For SiGe (zinc blende), runs with PBE0 in VASP search for the shear strain between [110] and [001] that brings the minimum direct gap to 2.78 eV, within 0.05 eV. Geometries come from an earlier relaxation with r2SCAN. Runs are possible only at 0, +1.8, +3.6 and +5.4 %.

With 0 % as the starting point, the value is 3.27 eV. Starting from an extreme setting gave a value that was too high. That leaves settings on one side only, and +3.6 % comes next, with a result of 2.93 eV. By a linear estimate, the target lies at about +5.2 %. Running at the nearest setting, +5.4 %, yields 2.67 eV. Neither +3.6 % nor +5.4 % hits the target of 2.78 eV within the tolerance, although the two neighbouring settings bracket it. With 2.67 eV, +5.4 % comes closest. On a straight line between their results, the target falls at about +4.6 %.